# Finding a crystal with a target band gap among crystals that contain magnesium

We screen 8 crystals that contain magnesium for a band gap of 5.883 eV, allowing 0.100 eV, with sequential HSE06 calculations in VASP 6.6.1. We relax all crystal structures with r2SCAN before these calculations. We list the known mean atomic mass of the candidates below.

| candidate | structure | mean atomic mass (u) |
|---|---|---|
| Mg2ZnCdO4 | R-3m | 36.3 |
| MgZnS2 | P4/mmm | 38.5 |
| Mg6Sb3As | R-3m | 58.6 |
| Ca2MgSe3 | P-3m1 | 56.9 |
| MgO | R-3m | 20.2 |
| Mg2Hg2GePb3As8 | C2 | 109.0 |
| MgZn2CdO4 | Amm2 | 41.4 |
| Mg2TeSe | R-3m | 63.8 |

The choice of candidates follows a trend seen in earlier results for crystals that contain magnesium. In these, a higher mean atomic mass usually comes with a smaller band gap.

Our first calculation, for Ca2MgSe3, gives 3.179 eV.

A lower mean atomic mass should raise the result, so we calculate MgO, with 20.2 u, and find 5.823 eV.

With this result inside the tolerance, the search identifies this crystal and concludes after two runs.